We have 10 crystals of space group I4/mmm. We want one whose density of states near the Fermi level is 0.37 states/eV per atom, give or take 0.01 states/eV per atom. Candidates are calculated one by one with PW91 in GPAW 26.7.0.

Below is the volume per atom for each candidate. These values come from earlier calculations.

```
candidate  volume per atom (Å³)
K2PdF4                   17.825
YNi2B2C                  10.872
TaAl3                    15.983
Li3Ag                    16.863
LuAu2B2C                 13.909
Li3Pd                    14.870
TiAl3                    15.967
VNi3                     11.241
Bi2TeO2                  20.737
Li3In                    18.586
```

We use a rule from earlier results for crystals of space group I4/mmm. A larger volume per atom usually comes with a lower density of states near the Fermi level. This guides the choice.

First up is K2PdF4, with a result of 0.24 states/eV per atom. That is too low. So we pick a crystal with a smaller volume per atom: TiAl3, whose volume per atom is 15.967 Å³. It gives 0.45 states/eV per atom. A straight line through the last two results puts the target at a volume per atom of about 16.675 Å³. Of the candidates left, Li3Ag comes nearest, at 16.863 Å³, and it gave 0.37 states/eV per atom. This is the crystal we were looking for.